At which biaxial strain in the (0001) plane does the band gap of HfSe2 (CdI2 type) come to 0.53 eV, within 0.01 eV? Runs with rev-vdW-DF2 in CP2K were made to find out. The set of settings was fixed in advance at -3, -1.5, 0, +1.5 and +3 %, so runs could be made at these values only.

At 0 %, the first run gave 0.46 eV. Too low so far. One run alone could not show the direction, and a second was made at -3 %, with 0.00 eV. The direction was wrong. The next run was placed on the other side, at +1.5 %, and gave 0.54 eV. The result fell within the tolerance, and no further runs were needed.